## Matching a target effective electron mass among crystals of space group I-42m

The task is to find, among 14 crystals of space group I-42m, one with an effective electron mass of 3.85 mₑ ± 0.02 mₑ. Candidates are calculated one by one with r2SCAN in VASP.

Earlier calculations provide the band gap of every candidate. The table shows them.

```
candidate,band gap (eV)
KLaSn2O6,2.421
Mg4Te3Se,2.866
NaAlHg2S4,1.330
VCu3O4,0.436
GaInCu2S4,0.608
In4GeP2Te,0.299
AlCd2AgS4,1.785
AlCd2AgTe4,1.380
Ti2InAgO6,1.476
AlCd2AgSe4,1.292
HfCdCu2S4,1.457
ZnAu2SiS4,0.771
KLaZr2O6,4.218
MgAl2Se4,2.690
```

Earlier results on crystals of space group I-42m give a trend. Where the band gap is larger, the effective electron mass is mostly larger. The choice of candidate follows it.

KLaSn2O6 goes first and gives 0.33 mₑ. Since this falls short of the target, the search moves to a larger band gap. KLaZr2O6 has 4.218 eV and gives 3.86 mₑ. KLaZr2O6 meets the target with 3.86 mₑ. That took two runs.